Question: at which strain along [11-20] under uniaxial stress does the volume per atom of TaMoSeS3 (P-3m1) come to 18.501 Å³, within 0.020 Å³? I answer it with PBE+D3(BJ) calculations in VASP. Only -1.2, 0, +1.2 and +2.4 % can be computed, so I stay with those.

At 0 % the result is 18.646 Å³.
I need to correct a value that is too high. Given that stretching a crystal usually gives it more volume, the setting to try is -1.2 %. It yields 18.508 Å³.
That is within the tolerance, so I stop here.